The formation energy of 10 crystals of four elements is calculated one candidate at a time, with MACE-MPA-0+D3(BJ) in MACE, until one comes within 0.10 eV/atom of -1.12 eV/atom. For each candidate, the mean nearest-neighbour distance has been determined in earlier calculations:

```
candidate    structure  mean nearest-neighbour distance (Å)
AlIn3Hg2Te8         C2                                2.754
ScAlBi2O6        P-6m2                                2.047
ScHf2AlO7           C2                                1.900
LiHf2CuSe5        Cmcm                                2.563
MgGaInO4          Imma                                2.026
Ta2InBiSe8          P2                                2.624
Al2SiGeO7           Cm                                1.709
ZnCdGeO4          Pmma                                1.964
BaCu4PbO4        I-4m2                                1.985
Ba2SrZr3O9        Cmmm                                2.274
```

The choice was guided by a trend found in earlier results for crystals of four elements: where the mean nearest-neighbour distance is larger, the formation energy is mostly higher as well.

1. The search begins with MgGaInO4, which gives -2.21 eV/atom.
2. The result lies below the target, so Ba2SrZr3O9, whose mean nearest-neighbour distance is larger at 2.274 Å, is calculated next. It yields -3.45 eV/atom.
3. For Ba2SrZr3O9, the value departs from the target against the expected trend. This shows that other factors besides the mean nearest-neighbour distance play a part. The search continues. Since the result is too low, AlIn3Hg2Te8 is chosen next for its larger mean nearest-neighbour distance of 2.754 Å. Its calculated value is -0.26 eV/atom.
4. From the last two results, a linear estimate gives a mean nearest-neighbour distance of roughly 2.625 Å. The nearest remaining candidate, Ta2InBiSe8, has 2.624 Å and gives -0.57 eV/atom.
5. Since the result is too high, LiHf2CuSe5 is chosen next for its smaller mean nearest-neighbour distance of 2.563 Å. Its calculated value is -1.18 eV/atom.

Its value lies within the tolerance, and it is thus the crystal sought.